### Finding the strain along [001] under uniaxial stress that gives ZrTiN2 (P4/mmm) a chosen Fermi velocity

At which strain along [001] under uniaxial stress does the Fermi velocity of ZrTiN2 (P4/mmm) come to 7.601 ×10⁵ m/s, within 0.010 ×10⁵ m/s? Calculations with PBE in VASP give the answer. The atomic positions and cell shapes were taken from a prior relaxation with PBEsol. Calculations are available only at the following settings: -1.5, -1, -0.5 and 0 %.

At 0 %, the first run gives 7.454 ×10⁵ m/s. With the first run at the edge of the range and its value too low, there is just one direction left. We continue with -1 % and obtain 7.570 ×10⁵ m/s.

A straight line through the last two runs reaches the target at about -1.27 %. The nearest setting available is -1.5 %, which gives 7.621 ×10⁵ m/s. No setting reaches the target. The neighbouring settings -1.5 % and -1 % give results on either side of 7.601 ×10⁵ m/s, but neither is within the tolerance. The closer one is -1.5 %, with 7.621 ×10⁵ m/s. A straight line between the two results reaches 7.601 ×10⁵ m/s at about -1.30 %.